### Biaxial strain in the (001) plane and the band gap of BaZr2PbO6 (Pmm2)

Calculations with rSCAN in VASP 6.6.1 show at which biaxial strain in the (001) plane the band gap of BaZr2PbO6 (Pmm2) comes to 3.96 eV, within 0.02 eV. The geometries come from an earlier relaxation with LDA. We can compute results at -3, -1.5, 0, +1.5 and +3 %, and at no other setting.

At +3 %, the first run yields 3.67 eV.

The search started from an extreme setting. That run gave a value that was too low. All remaining settings therefore lie on one side. The next choice was +1.5 %, which gave 3.81 eV.

The last two runs suggest, on a straight line, about −0.1 %. So the next run is at 0 %, the nearest setting. It gives 3.96 eV.

The value falls within the tolerance. The search took three runs in all.